The volume per atom of TiMoN2 (P-6) as a function of share of Mo replaced by Cr

Calculations with PBEsol in VASP 6.6.1 are used to find the share of Mo replaced by Cr at which the volume per atom of TiMoN2 (P-6) comes to 9.23 Å³, to within 0.05 Å³. Calculations are available only at 0, 33.3, 66.7 and 100 %.

Starting at 33.3 %, the calculation gives 9.98 Å³. The value is too high, and one run alone does not indicate the direction of change. A second run at 66.7 % is therefore made, giving 9.64 Å³. Since the previous step went the right way but fell short, the next setting lies further on, at 100 %. It gives 9.22 Å³. This is within the tolerance of the target, and the search ends here. If interpolated between the runs, a value of exactly 9.23 Å³ is obtained at approximately 99.2 %.